Target volume per atom for Na2MoO4 (spinel), varying the strain along [001] under uniaxial stress

Target: a volume per atom of 13.12 Å³ for Na2MoO4 (spinel), within 0.01 Å³, to be reached by adjusting the strain along [001] under uniaxial stress. Runs use LAK in VASP. We can run at -1, -0.5, 0, +0.5 and +1 %, nothing in between.

Run one is at 0 % and gives 13.15 Å³. Current result too high, and stretching a crystal usually gives it more volume, so the search moves to -1 %. Result: 13.08 Å³. A linear estimate from the last two runs points to about -0.43 %. The closest available setting, -0.5 %, gives 13.11 Å³. Close enough to 13.12 Å³, and the search stops here.

Runs described so far, listed in the order made:

```json
[
  {"strain (%)": 0, "volume per atom (Å³)": 13.15},
  {"strain (%)": -1, "volume per atom (Å³)": 13.08},
  {"strain (%)": -0.5, "volume per atom (Å³)": 13.11}
]
```